Finding the number of layers that gives WS2 (R3m) a chosen minimum direct gap

The goal is to find the number of layers that gives WS2 (R3m) a minimum direct gap of 1.612 eV, within 0.010 eV. Calculations with LDA+SOC in GPAW are used for this. The structures used here come from an earlier relaxation with PBE+D3(BJ). The calculations can only be done at 1, 2, 3 and 4 layers.

A first run is made at 2 layers. It gives 1.528 eV.

This value is too low. One run does not show which way to go. So a second run is made at 3 layers. It gives 1.446 eV.

The value moved away from the target. I therefore switched to the other side, to 1 layer. The result is 1.617 eV.

This value is close enough to 1.612 eV. No further runs are needed.